This search looks for the thickness of a film with (11-20) faces that brings the mean nearest-neighbour distance of InBSbN (R3m) to 1.835 Å, to within 0.003 Å, using PET-MAD-S 1.6 in UPET. Because runs can only be performed at 3.6, 5.4, 7.2 and 9 Å, the question comes down to choosing among these settings.

The first run, at 9 Å, gives 1.840 Å. The search began at the edge of the range, where the result turned out too high. That narrowed the options to settings on one side only, and the following run, with 5.4 Å, gives 1.818 Å. The target lies between the results at 5.4 Å and 9 Å, so the next run is made at 7.2 Å, which falls between the two. It gives 1.833 Å. That is within the tolerance, so the search ends there, after three runs.